Which of the crystals that contain tantalum reaches a target formation energy

Which of 13 crystals that contain tantalum has a formation energy of −1.486 eV/atom, within 0.100 eV/atom? The formation energy is calculated for one candidate at a time, with PBEsol in VASP 6.6.1.

Earlier calculations give the mean nearest-neighbour distance for every candidate, as shown in the table.

| candidate | structure | mean nearest-neighbour distance (Å) |
|---|---|---|
| TaMo2N3 | P6_3/mmc | 2.18 |
| TaTl3O4 | I-43m | 2.21 |
| TaSiAs | P4/nmm | 2.60 |
| LuHf2TaO8 | I-4 | 2.00 |
| TaCo4W | F-43m | 2.46 |
| TaNb3N4 | P3m1 | 1.97 |
| TaWO4 | Cmmm | 1.99 |
| TiTa2WSi4 | Pmm2 | 2.59 |
| Ba2TaOsO6 | P4/mmm | 2.15 |
| Sr2TaBiO6 | Pmm2 | 2.09 |
| TaV4Mo | F-43m | 2.61 |
| SrTaSbO6 | F-43m | 2.06 |
| TaWMo | Amm2 | 2.74 |

For crystals that contain tantalum, earlier results suggest that the mean nearest-neighbour distance and the formation energy tend to rise together. Candidates with a larger mean nearest-neighbour distance are therefore expected to have a higher formation energy.

The first candidate is TaV4Mo, and its formation energy comes out as −0.088 eV/atom.

Since the value is too high, we turn to TaTl3O4, with a smaller mean nearest-neighbour distance of 2.21 Å. The result is −1.536 eV/atom.

This crystal is the one that was looked for, and the search ends here.